Calculations with PBE in VASP are used to find the biaxial strain in the (001) plane at which AlGaPN (Pmm2) has a strain normal to the plane of 1.087 %, to within 0.100 %. No settings other than -1, -0.5, +0.5 and +1 % were considered in the runs.

At +1 %, the first run yields -1.070 %. It is known that a crystal that is stretched in a plane usually gets thinner across it. As the current value is too low, -0.5 % is run next and gives 0.533 %. Linear estimation from the last two results gives about -1.02 %. At -1 %, the nearest setting available, 1.061 % is obtained. This is within the tolerance, and the search is ended.